The ionisation energy of films that contain oxygen and the search for a target value

Using LDA in SIESTA 5.4.2, we calculate the ionisation energy of 10 films that contain oxygen one by one until a value of 2.11 eV, within 0.09 eV, is found.

As a starting point, earlier calculations supply the mean nearest-neighbour distance of each candidate, summarised below.

```
candidate      crystal structure    film  mean nearest-neighbour distance (Å)
ZrHfO4(010)                   Pc  15.1 Å                                 2.05
LiBiO3(11-20)               R-3c   5.4 Å                                 2.02
CaSO4(001)                  Cmcm  10.5 Å                                 1.62
MgZnO2(010)                   Cm   8.2 Å                                 1.91
In2O3(0001)                 R-3c   4.9 Å                                 2.03
ZrTiO4(001)               I4_1/a  10.4 Å                                 1.87
HfO2(100)               P4_2/nmc   8.8 Å                                 2.03
ZrHf3O8(010)                Cmmm  10.4 Å                                 2.00
SnSiO4(010)                 Cmmm   6.4 Å                                 1.84
K2PdO2(010)                 Immm  10.5 Å                                 2.20
```

Among films that contain oxygen, a larger mean nearest-neighbour distance mostly goes with a lower ionisation energy, as earlier results show. This tells us which candidates to try first. For ZrTiO4(001), the first candidate, the calculation yields 7.44 eV. The result lies above the target, and we therefore turn to a crystal with a larger mean nearest-neighbour distance: K2PdO2(010), whose mean nearest-neighbour distance is 2.20 Å. It gives 2.10 eV. The result agrees with the target within the tolerance, so the search ends with this crystal.